Which of these 8 crystals of space group P6_3mc reaches a formation energy of −0.8143 eV/atom, to within 0.0300 eV/atom? To find out, we run r2SCAN+rVV10 calculations in the unnamed plane-wave code, one crystal after another.

From earlier calculations, the mean nearest-neighbour distance of every candidate is already known:

```
candidate  mean nearest-neighbour distance (Å)
PbO                                       2.24
GaSe                                      2.44
SnSiO4                                    1.66
GaInSe2                                   2.55
GaInTe2                                   2.68
GaS                                       2.33
GaTe                                      2.55
TaNiGe                                    2.46
```

Previous results for crystals of space group P6_3mc show formation energy mostly increasing with mean nearest-neighbour distance, so the candidates are chosen with that in mind.

1. We start with GaInTe2, which gives −0.4030 eV/atom.
2. Above target. Going to a smaller mean nearest-neighbour distance, we calculate TaNiGe (2.46 Å) and get −0.3722 eV/atom.
3. The rule of thumb did not hold for TaNiGe, whose result moved away from the target. So mean nearest-neighbour distance alone does not decide it. We need to come down, so we try PbO, whose mean nearest-neighbour distance of 2.24 Å is smaller. The calculation gives −1.1921 eV/atom.
4. The last two results, joined by a straight line, point to a mean nearest-neighbour distance near 2.34 Å. Running GaS, whose mean nearest-neighbour distance of 2.33 Å is the nearest among those left, gives −0.8321 eV/atom.

The result lies within the tolerance, which makes this crystal the answer.